Which of 10 films with (010) faces reaches an electron affinity of 3.3 eV, to within 0.1 eV? Candidates are calculated in turn with HSE06@PBE in GPAW 26.7.0. The calculations rest on structures relaxed earlier with r2SCAN. The following table collects the band gap of each candidate from earlier calculations.

```
candidate	crystal structure	film	band gap (eV)
Al3Ga2P5(010)	Cm	7.7 Å	2.13
KCSN(010)	Pbcm	9.9 Å	5.31
ZnCdHgTe3(010)	Imm2	6.7 Å	1.87
AlAgO2(010)	Pna2_1	10.3 Å	2.23
ZrSiGe2O8(010)	Cmmm	9.6 Å	3.84
LiGaO2(010)	Pna2_1	9.6 Å	4.55
Ge2SiN4(010)	P2_1/m	7.6 Å	2.26
TaNbO5(010)	P2_1/m	9.6 Å	4.07
AlIn2P3(010)	Cc	7.0 Å	2.25
Cd2HgSeS2(010)	Cm	8.3 Å	2.05
```

Earlier results for films with (010) faces show that those with a larger band gap mostly have a smaller electron affinity, and this guides the choice of candidates. AlIn2P3(010) comes first and gives 3.5 eV. A value that is too high calls for a larger band gap, so Ge2SiN4(010), whose band gap is 2.26 eV, is calculated next, giving 4.5 eV. The step to Ge2SiN4(010) led away from the target, against the rule of thumb, so the band gap cannot be the whole story. The search carries on. Since the result exceeds the target, the next choice is ZrSiGe2O8(010), whose band gap of 3.84 eV is larger. It yields 4.4 eV. This is too high, so a crystal with a larger band gap is next: KCSN(010), with 5.31 eV. It gives 1.3 eV. The last two results, taken along a straight line, suggest a band gap of roughly 4.36 eV. Among the candidates left, LiGaO2(010) with 4.55 eV is the closest match and gives 3.3 eV. LiGaO2(010) meets the target with 3.3 eV, after five runs.